Finding which of the crystals that contain chlorine reach a wanted density

A density of 5.582 g/cm³, within 0.100 g/cm³, is the target. The 9 candidates are crystals that contain chlorine, and each is calculated individually with PBE+SOC in SIESTA. The mean atomic mass of each candidate is already known and listed below.

| candidate | structure | mean atomic mass (u) |
|---|---|---|
| Ag3BrCl2 | P-6m2 | 79.1 |
| Rb3BrCl2 | P-6m2 | 67.9 |
| AgCl | rock salt | 71.7 |
| CsCl | rock salt | 84.2 |
| K4I3Cl | Pm-3m | 71.6 |
| In3BrCl2 | P-6m2 | 82.5 |
| Cs2CdHgCl6 | Fm-3m | 79.2 |
| NaClF2 | R-3m | 24.1 |
| RbKCl2 | P4/mmm | 48.9 |

For crystals that contain chlorine, earlier results link mean atomic mass and density. Those with a higher mean atomic mass mostly have a higher density. This relation guides the choice.

1. Beginning with NaClF2, the calculated density is 2.393 g/cm³.
2. Since the result is too low, Ag3BrCl2 is chosen next for its higher mean atomic mass of 79.1 u. It yields 5.597 g/cm³.

This crystal is therefore the one that was sought.